This search looks for the share of O replaced by Se that brings the lattice parameter a of SiO2 (Ibam) to 5.153 Å. A deviation of up to 0.030 Å is accepted. All runs use PET-MAD-S 1.6 in UPET 0.3.1. Runs were possible only at the settings 0, 2.08, 4.17 and 8.33 %.

Run one is at 2.08 %, with a result of 5.016 Å. The value falls short of the target. A second run at 0 % is needed to find the direction. It yields 4.846 Å. The last two runs suggest, on a straight line, a setting of about 3.8 %. The closest available choice is 4.17 %, which gives 5.153 Å. This is close enough to the target value of 5.153 Å. The search therefore ends.